At what biaxial strain in the (001) plane does the mean nearest-neighbour distance of NbW3Se3S5 (Pm) come to 2.4482 Å, within a tolerance of 0.0007 Å? This is settled by calculations at the PBE+D3(BJ) level in VASP. Calculations are, however, available only at 0, +0.75, +1.5 and +2.25 %, so the answer must be drawn from these settings alone.

A first calculation at +0.75 % produces 2.4523 Å. It is known that stretching a crystal usually moves its atoms apart. As the result obtained so far is too high, the search moves accordingly to 0 %, where the value is 2.4479 Å. This falls within the tolerance, and the search concludes after two runs. Interpolation indicates that exactly 2.4482 Å lies at about +0.051 %.